# Finding a crystal with a given formation energy among crystals that contain strontium

The task is to find, among 14 crystals that contain strontium, one with a formation energy of -1.70 eV/atom to within 0.10 eV/atom. I run PBEsol in VASP 6.6.1 for one candidate after another.

The table gives the volume per atom of each candidate, taken from earlier calculations.

| candidate | structure | volume per atom (Å³) |
|---|---|---|
| BaSrZrSnO6 | Pmmm | 14.083 |
| Sr3CdSiGe4 | Cm | 24.331 |
| Sr4Zr2HfTiO12 | P4/m | 13.181 |
| Sr2BIN2 | R-3m | 22.774 |
| SrW6O18 | P6/mmm | 14.488 |
| BaSrTi2S6 | P-6m2 | 21.409 |
| SrTi2SnO6 | I-42m | 11.804 |
| SrCaZrRuO6 | Pmmm | 12.740 |
| SrCaHf2O6 | P4/mmm | 13.574 |
| Sr2Bi | I4/mmm | 37.885 |
| SrZr2PbS6 | Pmm2 | 24.937 |
| KSrSiO3F | P-6m2 | 18.064 |
| SrCa4S5 | R-3m | 23.239 |
| SrPt2PbO6 | P-6m2 | 14.001 |

For crystals that contain strontium, earlier results link a larger volume per atom to a higher formation energy in most cases. I pick candidates with this in mind.

I start with SrCaZrRuO6, which gives -2.58 eV/atom.

Since this falls short, the next candidate should have a larger volume per atom. I choose KSrSiO3F, at 18.064 Å³, and get -2.68 eV/atom.

With KSrSiO3F the result went the wrong way, which shows that the volume per atom is not the only factor. I carry on. A crystal with a larger volume per atom is required, as the last value is too low. Sr3CdSiGe4, whose volume per atom is 24.331 Å³, yields -0.45 eV/atom.

A straight line through the last two results puts the target at a volume per atom of about 20.818 Å³. Of the candidates left, BaSrTi2S6 comes nearest, with 21.409 Å³, and it gives -1.67 eV/atom.

This crystal meets the target, and I end the search.